Calculations with PET-OMat-S in UPET are used to find the biaxial strain in the (11-20) plane that brings the density of Zr2NbO6 (P-3m1) to 6.186 g/cm³, within 0.007 g/cm³. Calculations are available only at the following settings: -1, -0.5, 0, +0.5 and +1 %.

A first run is made at -1 %. It gives 6.296 g/cm³.

The value so far is too high. Since stretching a crystal usually lowers its density, the next run uses 0 %, which gives 6.223 g/cm³.

A linear estimate from the last two runs points to about +0.51 %. The closest setting available is +0.5 %, which gives 6.186 g/cm³.

The target of 6.186 g/cm³ is thus met within the tolerance, and the search stops here.